**On the pressure required for a prescribed volume per atom of ZrTiGe2O6 (P4/mmm)**

This study seeks the pressure that brings the volume per atom of ZrTiGe2O6 (P4/mmm) to 12.49 Å³, within 0.03 Å³, by means of PBE calculations with Quantum ESPRESSO 7.5. The set of settings at which runs were possible comprises 0, 2, 4, 6 and 8 GPa and no others.

The first run, at 0 GPa, gives 12.98 Å³. The current value is too high. As pressure lowers the volume per atom, the appropriate next setting is 4 GPa, for which the calculation returned 12.68 Å³. A straight line through the last two runs reaches the target at approximately 6.5 GPa. The nearest available setting, 6 GPa, gives 12.54 Å³. The direction was right but the step too small. A run at 8 GPa, further along, gives 12.41 Å³. With the target of 12.49 Å³ falling between the results for 6 GPa and 8 GPa, and no further setting available between them, the search ends without a result inside the tolerance. The nearest value, 12.54 Å³, is obtained for 6 GPa. By linear interpolation, the target would correspond to approximately 6.8 GPa.